Target: a minimum direct gap of 2.438 eV for Y2C3N6 (C2/m), within 0.009 eV. The biaxial strain in the (001) plane is varied, and each run is calculated with LDA in VASP. Before the calculations, each structure was relaxed with HSE06. Results can be obtained for -4.5, -3, -1.5 and 0 %, but not for intermediate or other settings.

At 0 %, the first run yields 2.489 eV.

With the value of the first run too high at the extreme setting, the search can proceed in one direction only. It continues with -1.5 %, giving 2.458 eV.

By linear estimate from the last two runs, the target lies at about -2.5 %. The run at -3 %, the nearest setting available, gives 2.412 eV.

Settings -3 % and -1.5 % are neighbours, and their results lie on either side of the target, 2.438 eV. Neither is within tolerance, so no setting qualifies. The closest result is 2.458 eV, for -1.5 %, and a straight line between the two reaches the target at about -2.2 %.

All runs so far, in chronological order:

```
strain (%)  minimum direct gap (eV)
0                             2.489
-1.5                          2.458
-3                            2.412
```